# Matching a target volume per atom among crystals that contain molybdenum

Question: which of 13 crystals that contain molybdenum reaches a volume per atom of 22.79 Å³, within 0.30 Å³? Candidates are taken one by one and calculated with PBE+D3(BJ) in GPAW 26.7.0. The table below gives the known mean atomic mass of each candidate.

\begin{tabular}{lr}
\hline
candidate & mean atomic mass (u) \\
\hline
ReMo3S8 (Cm) & 60.9 \\
TaMoS4 (C2/m) & 67.5 \\
WMoN2F2 (P-6m2) & 57.6 \\
WMoTe4 (P2\_1/m) & 131.7 \\
Mo3SnSe4S4 (Pmm2) & 70.9 \\
TaW2MoS8 (Pmm2) & 75.1 \\
Ti2Mo2Se5S3 (P3m1) & 64.9 \\
Ti3MoS8 (P-6m2) & 41.3 \\
W3MoSe4S4 (Pm) & 91.0 \\
TaMoSe4 (P-6m2) & 98.8 \\
W3MoTe6Se2 (Pm) & 130.9 \\
W2Mo2SeS7 (Cm) & 71.9 \\
ReMo3SeS7 (P3m1) & 64.8 \\
\hline
\end{tabular}

In previous results for crystals that contain molybdenum, the volume per atom is mostly larger when the mean atomic mass is higher. That trend guides which candidate to try.

We start with TaW2MoS8. Its volume per atom comes out as 17.64 Å³.

The result is too low. We move to a crystal with a higher mean atomic mass, W3MoTe6Se2 (130.9 u), which gives 23.56 Å³.

The result is too high. We move to a crystal with a lower mean atomic mass, TaMoSe4 (98.8 u), which gives 20.49 Å³.

No crystal was found. Over three runs, the results narrowed the expected mean atomic mass to the range from 98.8 u to 130.9 u, and the rule used for the search points to the same range. None of the remaining candidates has a mean atomic mass there. W3MoTe6Se2 came closest, with 23.56 Å³.